The aim is to find, among 13 crystals of space group R3m, one whose volume per atom is 14.0 Å³ to within 0.7 Å³. Each candidate is calculated in turn with MACE-MPA-0, using MACE.

Below is the mean atomic mass for all candidates, known before the search starts.

| candidate | mean atomic mass (u) |
|---|---|
| Mg3Cu4O7 | 31 |
| AlIn3As4 | 84 |
| Al2Ga3Bi2P3 | 77 |
| Al3CuAg | 50 |
| AlInP2 | 51 |
| InTlP2 | 95 |
| HfGe2Sn | 111 |
| Ge9Pb | 86 |
| TaNi3CuW | 101 |
| AlCoCu2 | 53 |
| Ga4InSbAs4 | 82 |
| GaInSb2 | 107 |
| B4Sb2PN | 41 |

Past results for crystals of space group R3m point the way: a higher mean atomic mass has mostly come with a larger volume per atom, and the choice follows from that.

To start, we calculate InTlP2 and get 27.3 Å³.

Being too high, this points towards a lower mean atomic mass. The candidate Al3CuAg, with a mean atomic mass of 50 u, gives 15.7 Å³.

Drawing a straight line through the last two points, the target should sit at a mean atomic mass near 43 u. The closest remaining candidate is B4Sb2PN at 41 u, which gives 13.5 Å³.

That matches the target of 14.0 Å³, and the search ends after three runs.